### Looking through crystals of four elements for a given density

We're looking among 10 crystals of four elements for one with a density of 7.160 g/cm³, give or take 0.100 g/cm³. Each candidate is calculated with rev-vdW-DF2 in VASP, one after the other. What we already know for every candidate is the mean atomic mass, listed here.

| candidate | structure | mean atomic mass (u) |
|---|---|---|
| MoSiH4N2 | Amm2 | 20 |
| MnPtTeS | R3m | 102 |
| Si3Ge2PbC2 | R3m | 58 |
| MgPb5Se2S4 | Amm2 | 112 |
| PdPtSe2S2 | Pc | 87 |
| Ta2W2Te7S | Cm | 138 |
| ZrSi4Ge3C2 | R3m | 45 |
| MgGeSn4O6 | P4mm | 56 |
| Cr2BiIBr2 | Pmm2 | 100 |
| Ti2W2Te7Se | P3m1 | 120 |

The choice is guided by earlier results for crystals of four elements, in which a higher mean atomic mass mostly came with a higher density.

1. The first candidate is Si3Ge2PbC2, which gives 5.750 g/cm³.
2. The value is below the target, so we move to PdPtSe2S2, with its higher mean atomic mass of 87 u. It gives 6.882 g/cm³.
3. If we draw a straight line through the last two points, the target sits at a mean atomic mass near 94 u. The closest remaining candidate is Cr2BiIBr2, at 100 u, which gives 6.087 g/cm³.
4. The rule of thumb doesn't hold for Cr2BiIBr2: the result got further from the target, so other things matter besides the mean atomic mass. We're under the target, so the next candidate should have a higher mean atomic mass. Ti2W2Te7Se has 120 u, and it comes out at 7.776 g/cm³.
5. A linear estimate from the last two results points to a mean atomic mass of roughly 113 u. So we take MgPb5Se2S4, whose mean atomic mass is 112 u, and get 7.156 g/cm³.

This result falls within the tolerance, which makes this crystal the one being looked for.